We seek the biaxial strain in the (100) plane for which the calculated strain normal to the plane of GaIn3N4 (Cm) equals 1.698 % within 0.200 %. All runs use PBEsol in VASP 6.6.1. For this question, the available settings are -2.4, -1.2, +1.2 and +2.4 % only.

The first run, at +2.4 %, gives −1.717 %.

So far the value is too low. It is known that a crystal that is stretched in a plane usually gets thinner across it. The search therefore moves to −1.2 %, with the result 0.841 %.

A linear estimate gives about −2.4 %. The next run uses the nearest available setting, −2.4 %, and yields 1.683 %.

The answer is therefore −2.4 %, which gives 1.683 %. The search required three runs.